Number of layers required for a target band gap in MoTeSe (P-3m1)

To find at which number of layers the band gap of MoTeSe (P-3m1) comes to 0.99 eV, within 0.06 eV, we ran calculations with GLLB-SC in GPAW. Before these calculations, the structures were relaxed with PBE+D3(BJ). Runs are possible at 1, 2, 3 and 4 layers and at no other setting.

Starting at 1 layer, the calculation gives 1.97 eV.

The starting setting sat at the edge of what is available, and the value it produced is too high. That leaves only settings on one side. Running 2 layers next gives 0.95 eV. With this result inside the tolerance, the search for 0.99 eV is complete after two runs.